**Identifying, among crystals that contain sulfur, a crystal with a given effective hole mass**

Among 11 crystals that contain sulfur, a crystal with an effective hole mass of 0.48 mₑ, within 0.04 mₑ, was sought by calculating the effective hole mass of one candidate after another with r2SCAN in VASP. For each candidate, the minimum direct gap had already been calculated. These values are as follows.

```
candidate   structure  minimum direct gap (eV)
Sc2CdS4        spinel                      1.4
SiS2           P6_222                      2.4
Cd7Se3S4          R3m                      1.1
Li2S3          Cmc2_1                      2.3
AgSbS2           C2/c                      1.7
La3AgGeS7        P6_3                      2.5
SrSO3          P2_1/m                      5.0
HgPbS2           P3m1                      1.1
MgBeCd2S4        P3m1                      2.2
GeBi2Te2S2         Cm                      0.4
Ba3Se2S          Immm                      2.6
```

Earlier results for crystals that contain sulfur show that those with a larger minimum direct gap mostly have a larger effective hole mass, and this trend guided the choice. The search begins with Li2S3, which gives 1.34 mₑ. The value being too high, the search turns to Cd7Se3S4, which has a smaller minimum direct gap (1.1 eV). Its calculated value is 0.38 mₑ. The result lies below the target, and the search moves to a larger minimum direct gap. For Sc2CdS4 (1.4 eV) the calculation yields 0.49 mₑ. Its result meets the target of 0.48 mₑ within the tolerance, which identifies it as the crystal sought.